**Searching crystals that contain germanium for a chosen volume per atom**

Here are 9 crystals that contain germanium. We want one whose volume per atom comes to 10.6 Å³, within 0.4 Å³. Candidates are calculated one after another with LDA in SIESTA 5.4.2. Each candidate comes with a known mean atomic mass:

| candidate | structure | mean atomic mass (u) |
|---|---|---|
| Sr2SiGeO6 | Fm-3m | 37.19 |
| HfTi3Ge4 | Pmmm | 76.58 |
| GeSn4C3 | R3m | 72.94 |
| Si7Ge4Sn | Cm | 50.49 |
| CoGe | P6_3/mmc | 65.78 |
| HfGeSn2As4 | Cm | 98.53 |
| Ni3PdGe4 | Pm | 71.63 |
| WGeO5 | Pmma | 48.07 |
| AgGeB | P6_3/mmc | 63.77 |

In earlier results for crystals that contain germanium, those with a higher mean atomic mass mostly had a larger volume per atom. This rule shapes which candidate comes next.

First up is HfGeSn2As4, with a result of 27.3 Å³. This is above the target. A candidate with a lower mean atomic mass should help, and WGeO5 has one, at 48.07 u. Its result is 10.7 Å³. This crystal matches 10.6 Å³ closely enough. The search is over.